Take 12 films that contain oxygen. We're looking for an electron affinity of 4.053 eV, to within 0.100 eV. We compute one candidate at a time, with PBE0@PBE in GPAW 26.7.0. Before these runs, the structures had already been relaxed, using r2SCAN.

First, the band gap of each candidate. These come from earlier calculations.

\begin{tabular}{lrrr}
\hline
candidate & crystal structure & film & band gap (eV) \\
\hline
HfMoN2O2(001) & C2/m & 13.0 Å & 3.16 \\
AgReO4(001) & I4\_1/a & 11.6 Å & 4.49 \\
LaTaO4(010) & P2/c & 11.3 Å & 6.74 \\
MgO(110) & rock salt & 10.4 Å & 4.45 \\
MgSb2O6(100) & P4\_2/mnm & 4.7 Å & 4.22 \\
Ge2N2O(110) & Cmc2\_1 & 4.9 Å & 4.08 \\
Ba2YTaO6(110) & Fm-3m & 8.9 Å & 4.45 \\
KNO3(11-20) & R3m & 11.0 Å & 5.99 \\
Al2Si2O7(001) & C2/c & 4.4 Å & 6.27 \\
ZrSiO4(110) & I4\_1/amd & 9.4 Å & 7.07 \\
SiGeO4(001) & P-42\_1m & 5.6 Å & 5.70 \\
Li2SiO3(110) & Cmc2\_1 & 4.7 Å & 6.18 \\
\hline
\end{tabular}

For films that contain oxygen, a larger band gap mostly goes with a smaller electron affinity. That is what earlier results show. So it guides our choice.

First candidate: KNO3(11-20). Result: 1.962 eV. That's below the target. We go for a smaller band gap: MgSb2O6(100), with 4.22 eV. Result: 5.555 eV. Too high. So next we want a larger band gap. That's SiGeO4(001), at 5.70 eV. It gives 4.093 eV. That is within the tolerance of the target. So we have found it, after three runs.